We look for a crystal among 10 crystals of four elements whose band gap is 1.494 eV, within 0.070 eV. The band gap is calculated with TASK, using VASP, for one candidate after the other. Note the two steps: the structures were relaxed with PBEsol, and the properties were calculated afterwards with a different method. Here are the candidates with their mean atomic mass, which is known in advance.

```
candidate   structure  mean atomic mass (u)
GaInHgTe4         I-4                 127.9
Cd5Te2Se2S        R3m                 100.7
GaCuHg2Te4        I-4                 130.6
GaInCdTe4         I-4                 115.3
CaGaInTe4         I-4                 105.0
Tl2HgSiTe4      I-42m                 143.5
GdBi2ClO4      P4/mmm                  84.3
GaAuHg2Te4        I-4                 147.3
ZnSn4Te4Se        R3m                 113.0
GaAgHg2Te4        I-4                 136.1
```

For crystals of four elements, a higher mean atomic mass has mostly gone together with a smaller band gap in earlier results, and this helps us decide which candidate to try.

The search starts with GaAuHg2Te4, which gives 0.000 eV. The value falls short of the target, so we go to a lower mean atomic mass. For CaGaInTe4 (mean atomic mass 105.0 u), the result is 1.506 eV. CaGaInTe4 gives 1.506 eV, close enough to 1.494 eV, and the search is complete.